Sought: which of 8 crystals of space group P4_2/mnm has an elastic constant C11 of 156.1 GPa, within 2.0 GPa. The elastic constant C11 is calculated with r2SCAN in the unnamed plane-wave code, one candidate at a time.

Known formation energy of the candidates, from previous calculations:

<table>
<tr><th>candidate</th><th>formation energy (eV/atom)</th></tr>
<tr><td>Al2MoO6</td><td>-2.72</td></tr>
<tr><td>ZnO</td><td>-1.60</td></tr>
<tr><td>Ga2MoO6</td><td>-2.01</td></tr>
<tr><td>In2MoO6</td><td>-1.89</td></tr>
<tr><td>ZrO2</td><td>-3.69</td></tr>
<tr><td>SnO2</td><td>-1.87</td></tr>
<tr><td>MgSb2O6</td><td>-1.95</td></tr>
<tr><td>TiO2</td><td>-3.32</td></tr>
</table>

Among crystals of space group P4_2/mnm, a higher formation energy has mostly gone with a lower elastic constant C11 in earlier results. The choice is guided by this.

For TiO2, taken first, the elastic constant C11 is 291.4 GPa.

To bring the result down, ZnO is calculated next, with a higher formation energy of -1.60 eV/atom. It gives 156.9 GPa.

With 156.9 GPa, ZnO meets the target. This took two runs.